## What biaxial strain in the (0001) plane gives TiMo3N4 (P-6m2) the density we are after

To find the biaxial strain in the (0001) plane at which TiMo3N4 (P-6m2) has a density of 8.21 g/cm³ (within 0.01 g/cm³), I did a series of PBE runs with VASP. I should mention that I'm limited to -0.75, 0, +0.75 and +1.5 %, and runs at any other setting aren't possible.

At 0 %, the starting point, the result was 8.12 g/cm³. So far the value had come out too low. As stretching a crystal usually lowers its density, the sensible next step was -0.75 %, and that run gave 8.21 g/cm³. That falls within the tolerance, so no further runs were needed.